**Searching crystals of space group C2/m for one with a wanted volume per atom**

To find, among 16 crystals of space group C2/m, the one with a volume per atom of 15.2 Å³, within 0.3 Å³, I calculated the candidates one by one using MACE-MPA-0 in MACE.

Below is a table of the candidates with their mean atomic mass, known in advance.

```
candidate,mean atomic mass (u)
V2NiS4,41.3
Al5Ir,54.5
Zr2TiGeO8,35.9
Mg2SiGeO6,24.5
Ni3Pd,70.6
Ti2W3,129.5
Ni3Se4,70.3
IrTe2,149.1
Co2NiPdPt2,112.2
WAs2,111.2
Co2Ru,73.0
AgAu3Pd4,140.6
TaAl,104.0
Mg4ZnO5,24.3
Ni2Rh3,85.2
MgCu6O7,37.0
```

The choice was guided by earlier results for crystals of space group C2/m, where those with a higher mean atomic mass mostly also have a larger volume per atom. For IrTe2, the first one I calculated, the result was 24.7 Å³. Being too high, the result pointed to a crystal with a lower mean atomic mass. That was Al5Ir, at 54.5 u, with a result of 15.1 Å³. This is therefore the crystal the search was meant to find, reached after two runs.